Here is our question. At which biaxial strain in the (001) plane does the density of SiGe (zinc blende) reach 3.992 g/cm³, within 0.008 g/cm³? We answer it with PBEsol calculations in GPAW 26.7.0. Only the following settings can be chosen for a run: -2.4, -1.6, -0.8 and 0 %.

Let us start with 0 %. The result is 3.898 g/cm³. The current value is too low. Here the physics helps, since stretching a crystal usually lowers its density. The next setting is therefore -1.6 %. It gives 3.977 g/cm³.

We are getting closer. To reach the target, we go further, to -2.4 %. This yields 4.018 g/cm³. The settings -2.4 % and -1.6 % are neighbours. The target of 3.992 g/cm³ lies between their results. Neither result is within the tolerance, though. The closer one is -1.6 %, with 3.977 g/cm³. A straight line between the two results reaches the target at about -1.89 %.